This search covers 13 crystals that contain selenium. The aim is a density of 3.422 g/cm³, within 0.100 g/cm³, calculated with PET-OMat-S in UPET 0.3.1, one crystal after another.

We already have the mean atomic mass of each candidate, listed here:

| candidate | mean atomic mass (u) |
|---|---|
| KCrSe2 (R3m) | 62.3 |
| RbLiSe (P4/nmm) | 57.1 |
| Ga4Ag2As2Se3S (C2) | 76.1 |
| MnSe (rock salt) | 67.0 |
| ScHg2Se3F (P-6m2) | 100.3 |
| Ba4Y2ScGaSe10 (Cm) | 90.6 |
| Sc2GeTe2Se2 (C2) | 82.2 |
| Cd4TeSeS2 (R3m) | 90.0 |
| Li2NbBiSe6 (P4/m) | 79.0 |
| MoSe2O9 (P-3m1) | 33.2 |
| Sn4SeS7 (R3m) | 64.9 |
| Pb3Se2S (I4/mmm) | 135.3 |
| Sn3SeS2 (P-3m1) | 83.2 |

Within crystals that contain selenium, earlier results show that a higher mean atomic mass mostly means a higher density. The search relies on this rule for these crystals only. The calculation for KCrSe2, our first pick, gives 4.299 g/cm³. Above target, so a lower mean atomic mass is next: RbLiSe (57.1 u) gives 3.483 g/cm³. That settles it. This crystal is the one sought, found after two runs.